Our goal is a mean nearest-neighbour distance of 2.373 Å for Zn2SeS (P-4m2), within 0.001 Å, and the setting we can change is the biaxial strain in the (001) plane. We find it by running Stillinger-Weber calculations in LAMMPS 22 Jul 2025. Before we look for an answer, keep in mind that calculations can only be run at a fixed set of settings, namely -2.4, -1.6, -0.8 and 0 %.

The first run, at 0 %, gives 2.389 Å. At this point the result is too high. Here a basic fact helps us: stretching a crystal usually moves its atoms apart. Following it, we choose -1.6 % for the next run and obtain 2.378 Å. If we draw a straight line through the last two results, it meets the target at roughly -2.33 %. We take the closest available setting, -2.4 %, and get 2.373 Å. That result lies within the tolerance, and we can stop here. The search took three runs.